At which pressure does the volume per atom of AlB7P8 (P-6m2) come to 16.068 Å³, within 0.100 Å³? This is answered with calculations using PBE+D3(BJ) in GPAW 26.7.0. The choice is limited to 0, 2, 4 and 6 GPa, because runs were possible only at these settings.

A first run at 2 GPa results in 15.208 Å³. Up to this point the value was too low. It is known that pressure lowers the volume per atom, so the search moved to 0 GPa and obtained 16.057 Å³. This meets the target within the tolerance, which ended the search.